This part looks for the biaxial strain in the (001) plane that gives RbLaAu4O8 (I-4) a density of 8.93 g/cm³, within 0.02 g/cm³. All runs use MACE-MPA-0 in MACE 0.3.16. We can only run the calculation at -3.6, -2.4, -1.2 and 0 %.

To begin with, we calculate at -2.4 % and get 9.25 g/cm³. So far the result is too high. We know that stretching a crystal usually lowers its density, and that points the search toward 0 %. The run with 0 % gave 8.94 g/cm³. That falls within the tolerance, which finishes the search after two runs.